Among 15 crystals with the Heusler structure, which one reaches a lattice parameter a of 6.6467 Å, to within 0.0700 Å? Candidates are calculated one by one with PBEsol in VASP 6.6.1.

For all candidates the mean atomic mass is known in advance:

```json
[
  {"candidate": "MnAlRu2", "mean atomic mass (u)": 71},
  {"candidate": "In2CuSn", "mean atomic mass (u)": 103},
  {"candidate": "AlCu2Pt", "mean atomic mass (u)": 87},
  {"candidate": "LiGa2Co", "mean atomic mass (u)": 51},
  {"candidate": "AuPd2Ge", "mean atomic mass (u)": 121},
  {"candidate": "LaMgAg2", "mean atomic mass (u)": 95},
  {"candidate": "CuSnSb2", "mean atomic mass (u)": 106},
  {"candidate": "CuPt2Pb", "mean atomic mass (u)": 165},
  {"candidate": "ZnCo2As", "mean atomic mass (u)": 65},
  {"candidate": "ZrFe2C", "mean atomic mass (u)": 54},
  {"candidate": "ScGaPt2", "mean atomic mass (u)": 126},
  {"candidate": "YTlAu2", "mean atomic mass (u)": 172},
  {"candidate": "ScInAg2", "mean atomic mass (u)": 94},
  {"candidate": "CrBe2Co", "mean atomic mass (u)": 32},
  {"candidate": "Sr2AuP", "mean atomic mass (u)": 101}
]
```

Earlier results for crystals with the Heusler structure show that those with a higher mean atomic mass mostly have a larger lattice parameter a. This guides the choice of the next candidate.

Starting with Sr2AuP, the lattice parameter a is 7.4177 Å.

That is too high, so the next candidate should have a lower mean atomic mass: ZnCo2As, with 65 u. It gives 5.7095 Å.

The last two results, on a straight line, call for a mean atomic mass near 85 u. AlCu2Pt comes closest with 87 u and gives 5.9209 Å.

Below target. The next choice is LaMgAg2, with a higher mean atomic mass of 95 u, giving 7.1359 Å.

Above target. The next choice is ScInAg2, with a lower mean atomic mass of 94 u, giving 6.6788 Å.

This is the crystal that was looked for, so the search ends here.